Minimum direct gap among crystals of space group R3m

Among 11 crystals of space group R3m, a crystal with a minimum direct gap within 0.1 eV of 1.5 eV is sought. Each candidate is calculated in turn with LDA, using CP2K. The structures used here had been relaxed with PBEsol in a previous step. The following table lists the mean atomic mass of each candidate, which is already available.

```
candidate    mean atomic mass (u)
Cs2Tl2I3Cl3                   116
InAlN2                         42
TiSnPb2O6                      68
Sc2Al3In2N7                    36
Al3In2Sb5                      92
Zn4CdSe5                       77
Si3GeO8                        24
K2BrClO6                       29
AlGaHgO4                       52
Al6GaN7                        24
Al8Sb3AsP4                     49
```

For crystals of space group R3m, earlier results indicate that the minimum direct gap is mostly smaller where the mean atomic mass is higher. The choice of candidates follows this.

1. For the first candidate, Al6GaN7, the minimum direct gap comes out as 3.4 eV.
2. This is too high, so a crystal with a higher mean atomic mass is next: AlGaHgO4, with a mean atomic mass of 52 u. It gives 0.5 eV.
3. From a straight line through the two latest results, the target corresponds to a mean atomic mass of roughly 42 u. Among the remaining crystals, InAlN2 (42 u) is closest. Its result is 0.9 eV.
4. A straight line through the last two results puts the target at a mean atomic mass of about 27 u. Of the remaining candidates, K2BrClO6 comes nearest (29 u) and gives 4.2 eV.
5. Joining the last two results by a straight line gives about 40 u as the mean atomic mass for the target. Sc2Al3In2N7, with 36 u, is nearest among those left and gives 1.5 eV.

The search ends with Sc2Al3In2N7, whose value of 1.5 eV meets the target after five runs.